We searched for the pressure at which Cs2SnPbBr3Cl3 (Pm) had a lattice parameter b of 5.8969 Å, allowing a deviation of 0.0100 Å. All runs used PBE+D3(BJ) in VASP. We restricted ourselves to 0, 1.5, 3 and 4.5 GPa, because no calculations could be carried out at any other setting.

As a starting point we chose 0 GPa. The result was 5.9703 Å.

We were too high at this stage. Since pressure usually shortens the lattice parameters, we moved to 1.5 GPa, on the side that should correct this. That run gave 5.8956 Å.

That was close enough, and the search ended here.

An interpolation between the runs put the exact value of 5.8969 Å at about 1.47 GPa.